Finding a crystal with a given band gap among crystals that contain zinc

Below, 12 crystals that contain zinc are examined one at a time until one has a band gap within 0.08 eV of 0.74 eV. Each band gap is calculated with PBE+D4 in CP2K 2026.2. The structures used here are not relaxed with the same method. They were relaxed earlier with PBEsol. The following table lists the known mean atomic mass of each candidate.

| candidate | structure | mean atomic mass (u) |
|---|---|---|
| Zn2HgSeS2 | Imm2 | 79 |
| ZnS | R3m | 49 |
| Zn5SeS4 | R3m | 53 |
| MgZn2Te2Se | Imm2 | 82 |
| Zn2HgTe3 | P3m1 | 119 |
| KLuZnH6 | P3m1 | 32 |
| Zn3HgTe4 | P-43m | 113 |
| Zn4Te2SeS | C2 | 78 |
| MgZn3O4 | R3m | 36 |
| ZnS | NiAs type | 49 |
| ZnHgTeSe | R3m | 118 |
| Rb2MgZnF6 | P4/mmm | 37 |

The choice is guided by what earlier results show for crystals that contain zinc: where the mean atomic mass is higher, the band gap is mostly smaller.

First we calculate Rb2MgZnF6, which gives 4.62 eV. Since the result exceeds the target, the next choice is Zn2HgTe3, whose mean atomic mass of 119 u is higher. It yields 0.29 eV. From a linear estimate based on the last two results, the target should lie at a mean atomic mass of roughly 110 u. We take Zn3HgTe4, whose mean atomic mass of 113 u is nearest, and get 0.72 eV. This is the crystal we were looking for, and the search ends here.